The question here is which of 12 crystals that contain lutetium has a band gap of 0.601 eV, within 0.100 eV. I calculated the band gap for one candidate at a time with PBEsol in GPAW 26.7.0. Before these calculations, I relaxed the crystal structures with PBE. The mean atomic mass of each candidate is already known and is listed below.

```
candidate              mean atomic mass (u)
LaLuF6 (P2/m)                          53.5
LuGaIn2O6 (R3)                         57.0
LuYAl2O6 (Pm)                          41.4
RbLuSe2 (R-3m)                        104.6
LuAuSn (half-Heusler)                 163.5
Lu2InNi2 (P4/mbm)                     116.4
LaLuAl2O6 (P-3m1)                      46.4
LuAl2 (cubic Laves)                    76.3
LuNbO4 (P-4m2)                         55.3
LuTa2BiSe8 (Cm)                       114.8
LuNbSiGeO8 (I-4m2)                     41.4
LuTlTe2 (R-3m)                        158.6
```

Earlier results show a tendency among crystals that contain lutetium: a higher mean atomic mass mostly goes with a smaller band gap. This served as a guide for the choice.

A first calculation for LaLuF6 gave 6.343 eV.

With the result too high, a higher mean atomic mass was called for, and LuAuSn (163.5 u) came next, giving 0.000 eV.

From the last two results, a linear estimate pointed to a mean atomic mass of about 153.1 u. Among the remaining candidates, LuTlTe2 was closest, with 158.6 u, and its result was 0.547 eV.

The calculation for LuTlTe2 gave 0.547 eV, which meets the target of 0.601 eV.